### Finding the shear strain between [001] and [110] that gives MgO (rock salt) the wanted minimum direct gap

Goal: find the shear strain between [001] and [110] at which MgO (rock salt) has a minimum direct gap of 5.61 eV, give or take 0.01 eV. Method: r2SCAN in VASP. The settings we could run are 0, +1.5, +3 and +4.5 %. Nothing in between was computed.

The first calculation, at +1.5 %, gives 5.67 eV.

The value is above the target, but one run says nothing about the slope. A second run at +3 % gives 5.61 eV. That meets the target of 5.61 eV: +3 % gives 5.61 eV, after two runs in total.